At what strain along [001] under uniaxial stress does the volume per atom of YNiSb (half-Heusler) come to 20.54 Å³, within 0.03 Å³? To answer this, we ran calculations with PBEsol in VASP at a sequence of settings. The set of settings we were able to run comprises -1.5, 0, +1.5 and +3 % and nothing else.

The first run, at +1.5 %, gave 20.74 Å³. The value obtained so far was too high, and since stretching a crystal usually gives it more volume, the search moved to -1.5 %, which gave 20.36 Å³. Following a straight line through the previous two results, we expected to meet the target at about -0.1 %. The closest available setting, 0 %, gave 20.55 Å³. This lies within the tolerance, so the search ended here after three runs.